# Tuning the maximum zone-centre phonon frequency without LO shift of ZrRu (CsCl type) by biaxial strain in the (001) plane

Task: find the biaxial strain in the (001) plane at which ZrRu (CsCl type) has a maximum zone-centre phonon frequency without LO shift of 201.59 cm⁻¹ ± 1.00 cm⁻¹, using r2SCAN in the unnamed code. Only -3, -1.5, 0 and +1.5 % are available as settings for the runs.

A first calculation at 0 % yields 187.55 cm⁻¹. That is too low, and one run does not show which way to go, so a second run follows at +1.5 %: 179.44 cm⁻¹.

From a straight line through the last two points, the target lies at about −2.6 %. At −3 %, the nearest available setting, the run gives 201.99 cm⁻¹. The result is close enough to 201.59 cm⁻¹, and the search ends here.